The strain normal to the plane of SiGe13 (R3m) is to be brought to 0.67 %, with a tolerance of 0.10 %, by varying the biaxial strain in the (10-10) plane. All values are obtained from r2SCAN calculations in the unnamed code. It is assumed that runs are possible at -3, -1.5, +1.5 and +3 % and at no other settings.

A first run is made at +3 %, and a value of −1.24 % is obtained. It is known that a crystal that is stretched in a plane usually gets thinner across it. With the current value too low, the setting is therefore moved to −1.5 %, and 0.70 % is obtained. Since this lies within the tolerance, no further run is needed. If the results are interpolated, exactly 0.67 % is expected at about −1.43 %.